We ask at which biaxial strain in the (010) plane the volume per atom of Mg7ZnO8 (P2/m) reaches 9.2 Å³, within 0.1 Å³, and answer with PBE calculations in VASP. Runs are available at -3, -1.5, 0, +1.5 and +3 % and at no other setting, so the answer must be one of these.

We begin at 0 %, which gives 9.7 Å³. The value so far is too high. Since stretching a crystal usually gives it more volume, we move to -1.5 %, which gives 9.4 Å³.

The last two runs, joined by a straight line, put the target at about -2.5 %. We take -3 % as the nearest setting and find 9.2 Å³. We are now within the tolerance, so no further run is needed. The search takes three runs in total.